Finding the pressure that gives Al2Pt (antifluorite) the wanted maximum zone-centre phonon frequency without LO shift

To find out at which pressure the maximum zone-centre phonon frequency without LO shift of Al2Pt (antifluorite) equals 259 cm⁻¹ within 1 cm⁻¹, a series of EAM runs was made in LAMMPS. Keep in mind that results exist only at 0, 1.5, 3 and 4.5 GPa.

A first calculation at 0 GPa comes out at 245 cm⁻¹. At the end of the range, the first run gave a value that is too low. That leaves settings on one side only. Next is 3 GPa, which gives 259 cm⁻¹. This is close enough to the target of 259 cm⁻¹, and the search ends after two runs.